Finding the uniaxial strain along z that gives HfSi2 (Cmcm) a chosen shortest interatomic distance

The shortest interatomic distance of HfSi2 (Cmcm) is to reach 2.422 Å within 0.003 Å. The uniaxial strain along z needed is found by calculations with PBEsol in the unnamed code. The available settings are limited to -4.46, 0, +0.76 and +1.77 %.

At 0 %: 2.412 Å. The result is too low, and stretching a crystal usually moves its atoms apart. The search therefore continues with +1.77 %, giving 2.432 Å. A straight line through the last two runs reaches the target at about +0.89 %. The nearest available setting, +0.76 %, gives 2.421 Å. The search is complete after three runs, as this result lies within tolerance.